The question addressed here is which of 10 crystals that contain carbon reaches a formation energy of 0.267 eV/atom, allowing a deviation of 0.060 eV/atom. Candidates were calculated singly with PBE+D3(BJ) in the unnamed plane-wave code.

Each candidate is listed below together with its known mean atomic mass.

```
candidate  structure  mean atomic mass (u)
Ge3SnC4         P3m1                  48.1
Ge3PbC4         P3m1                  59.1
NbBiC2        P6_3mc                  81.5
CuC2S2N2         P-1                  25.7
ZnSiCS           R3m                  34.4
ScInCS          P3m1                  51.0
VBiC2         P6_3mc                  71.0
LiH3Se3C      Pna2_1                  32.4
Ti2CS2        I4/mmm                  34.4
LiH3CS3       Pna2_1                  14.8
```

Among crystals that contain carbon, a higher mean atomic mass has in earlier results mostly gone together with a higher formation energy, and the search makes use of this.

Starting with LiH3Se3C, the result is -0.022 eV/atom. As the result falls short of the target, the search moves to a higher mean atomic mass. The next candidate, ZnSiCS (34.4 u), yields 0.248 eV/atom. This is the crystal that was looked for, and the search concludes after two runs.